### Determination of the strain along [100] under uniaxial stress at which Sr2RuO4 (I4/mmm) attains a target volume per atom

The aim was to find the strain along [100] under uniaxial stress for which the volume per atom of Sr2RuO4 (I4/mmm) equals 13.859 Å³ to within 0.010 Å³. To this end, PET-OMat-S calculations were run with UPET. For this search, computations are limited to the settings -2, -1, 0, +1 and +2 %.

The first run, at +1 %, gave 14.054 Å³. So far the result is too high. It is known that stretching a crystal usually gives it more volume. Accordingly, -1 % is chosen as the next setting, and 13.928 Å³ is obtained. Drawing a straight line through the last two points yields about -2.1 % for the target. The next run was therefore performed at -2 %, giving 13.864 Å³. The value of 13.864 Å³ at -2 % satisfies the target. The search was ended after three runs.